**Search over biaxial strain in the (0001) plane for a wanted volume per atom of W4MoN5 (P-6m2)**

What biaxial strain in the (0001) plane brings the volume per atom of W4MoN5 (P-6m2) to 9.93 Å³, within 0.03 Å³? This was settled by calculations with PBEsol, using VASP. The answer has to be looked for among -2, -1, 0, +1 and +2 %, since runs are possible at these settings only.

A first run was made at 0 % and gave 10.07 Å³.

So far the value is too high. The next setting, -2 %, was picked on the side indicated by the fact that stretching a crystal usually gives it more volume, and it gave 9.80 Å³.

A linear estimate from the last two runs puts the target at about -1.0 %, so the nearest setting available, -1 %, was used next. It gave 9.94 Å³.

With this result the target of 9.93 Å³ is reached within the tolerance, and the search was ended after three runs.

For reference, the runs are collected in the table below, in order of execution.

| strain (%) | volume per atom (Å³) |
|---|---|
| 0 | 10.07 |
| -2 | 9.80 |
| -1 | 9.94 |